Calculations with PBEsol in VASP locate the strain along [100] under uniaxial stress at which the uniaxial stress of Al2Cu (I4/mmm) comes to -1.43 GPa, accepting a deviation of 0.30 GPa. We compute this quantity only at -2, -1, +1 and +2 %.

We start at +2 % and obtain 2.79 GPa. With the current value too high, we turn to -1 %, because more stretching needs more tensile stress. This run yields -1.46 GPa. The result meets the tolerance, and no further runs are needed. An interpolation between the calculated points reaches -1.43 GPa exactly at about -0.98 %.